Search over share of Ir replaced by Rh for a target bulk modulus in Ir (fcc)

The search described below seeks the share of Ir replaced by Rh at which Ir (fcc) has a bulk modulus of 388 GPa, within 5 GPa, with every run done with PBEsol in VASP. Runs are available at 0, 25, 50, 75 and 100 % and at no other settings, which means the setting in question can only be one of these.

The first run, at 25 %, gives 369 GPa. The result falls short of the target, and a second point is needed to tell which way to move. At 50 %, the value is 346 GPa.

A linear estimate from the last two results places the target near 4 %. The closest setting available is 0 %, where the value is 391 GPa. This satisfies the tolerance, and the search is complete.

The table below lists every run described above, in the order in which it was carried out.

```
share replaced (%)  bulk modulus (GPa)
25                                 369
50                                 346
0                                  391
```